Using GPAW at the PBEsol level, we search for the biaxial strain in the (0001) plane at which ZnHgSeS (R3m) attains a mean nearest-neighbour distance of 2.3946 Å, to within 0.0020 Å. No settings other than -1.5, 0, +1.5 and +3 % were included in the calculations.

The first calculation, at 0 %, gives 2.4040 Å. The present value is too high. Because stretching a crystal usually moves its atoms apart, the appropriate next setting is -1.5 %, and this yields 2.3933 Å. Agreement with 2.3946 Å is thus achieved within the tolerance, concluding the search after two runs. Interpolation indicates that exactly 2.3946 Å corresponds to roughly -1.32 %.